The question here is at which biaxial strain in the (001) plane the mean nearest-neighbour distance of BeO (P4_2/mnm) reaches 1.624 Å, within 0.001 Å. Calculations with PBE in the unnamed code are used to answer it. Calculations are available only at the following settings: -2, -1, 0, +1 and +2 %.

The search opens with a run at 0 %, which gives 1.627 Å.
With the result too high, we can rely on a simple physical fact: stretching a crystal usually moves its atoms apart. The setting that this suggests next is -2 %, and it gives 1.620 Å.
A linear estimate from the last two points puts the target near -0.9 %, so we run at -1 %, the closest setting, and obtain 1.623 Å.
The result lies within the tolerance of the target value, so no further runs are needed.